The task is to find, among 13 crystals that contain boron, a crystal whose effective hole mass is 0.9 mₑ, allowing a deviation of 0.1 mₑ. We calculate the candidates one after another with rev-vdW-DF2 in VASP.

Before we begin, it is helpful to see the minimum direct gap of each candidate. The values in the table come from earlier calculations.

| candidate | minimum direct gap (eV) |
|---|---|
| AlB3PN3 (P-6m2) | 0.387 |
| Al2B2AsN3 (Pmm2) | 1.397 |
| GaB5N6 (P-62m) | 3.822 |
| GaB3P2N2 (R3m) | 1.082 |
| ScB2N3 (Fmm2) | 2.057 |
| Ga2B2AsN3 (P-6m2) | 0.692 |
| AlB3PN3 (Imm2) | 2.166 |
| YGa2BN4 (P3m1) | 1.650 |
| B2Se3 (R-3c) | 0.948 |
| Al3B3PN5 (Amm2) | 1.542 |
| AlB5N6 (P-62m) | 3.793 |
| Al2B2AsN3 (P-6m2) | 0.626 |
| InB2N3 (Fmm2) | 2.998 |

Among crystals that contain boron, a larger minimum direct gap has mostly gone together with a larger effective hole mass in earlier results. This helps us decide which candidate to try next.

The first candidate is AlB3PN3 (P-6m2), with a calculated effective hole mass of 0.6 mₑ. We are below the target, so we look for a larger minimum direct gap. The choice falls on GaB3P2N2, with 1.082 eV, which gives 0.4 mₑ. Contrary to the rule of thumb, GaB3P2N2 moves the result away from the target. We should keep in mind that other factors besides the minimum direct gap play a part. Since the value is too low, the next candidate should have a larger minimum direct gap. We take AlB3PN3 (Imm2) (2.166 eV) and find 0.6 mₑ. If we draw a straight line through the last two results, we expect the target near a minimum direct gap of 3.792 eV. The closest remaining crystal is AlB5N6 (3.793 eV), which yields 0.9 mₑ. This crystal therefore meets the target of 0.9 mₑ, and the search is complete. It took four runs.